Here I look among 11 point defects in crystals that contain arsenic for one with a change in volume per atom of 1.62 % within 0.10 %, calculating each candidate in turn with PBE in VASP. I start from the distances to the site's neighbours found in earlier calculations, listed here for each candidate.

| candidate | crystal structure | defect | mean distance to neighbours (Å) |
|---|---|---|---|
| AlGaInAs3 | P3m1 | Sn-doped, cell of 24 atoms | 2.70 |
| Ga2In2As3P | R3m | Se-doped, cell of 32 atoms | 2.70 |
| Ga8AsP7 | F-43m | 7.14% Si | 2.40 |
| Ga3Sb2As | P3m1 | Te-doped, cell of 24 atoms | 2.78 |
| Al4B4Sb5As3 | P3m1 | Si-doped, cell of 48 atoms | 2.20 |
| Al4BAs5 | R3m | Mg-doped, cell of 30 atoms | 2.55 |
| GaIn2Sb2As | P3m1 | Al-doped, cell of 24 atoms | 2.61 |
| AlGa5As6 | P3m1 | Pb-doped, cell of 36 atoms | 2.76 |
| InAs | zinc blende | Te-doped, cell of 32 atoms | 2.94 |
| Al3InSb2AsP | Pmm2 | S-doped, cell of 32 atoms | 2.55 |
| Al5As4P | Imm2 | Ge-doped, cell of 30 atoms | 2.47 |

Earlier results for point defects in crystals that contain arsenic show that those with a larger distance to the site's neighbours mostly have a larger change in volume per atom. I use this to choose the next candidate.

My first choice is Te-doped InAs, which gives 2.61 %. The value is too high, so the next candidate is Te-doped Ga3Sb2As, with a smaller distance to the site's neighbours of 2.78 Å. It yields 1.59 %. This is the crystal I was looking for, found after two runs.